At which share of Be replaced by Al does the maximum zone-centre vibration frequency of BeRh (CsCl type) come to 363 cm⁻¹, within 6 cm⁻¹? This is answered with PBEsol in VASP 6.6.1. Values can be obtained at 0, 33.3, 66.7 and 100 %, but not in between.

The first run, at 33.3 %, gives 410 cm⁻¹. This is above the target. A second run, at 100 %, is needed to find the direction. It gives 323 cm⁻¹.

A straight line through the last two points crosses the target at about 69 %. The run at 66.7 %, the nearest setting, gives 359 cm⁻¹. This lies close enough to the target of 363 cm⁻¹. The search stops after three runs.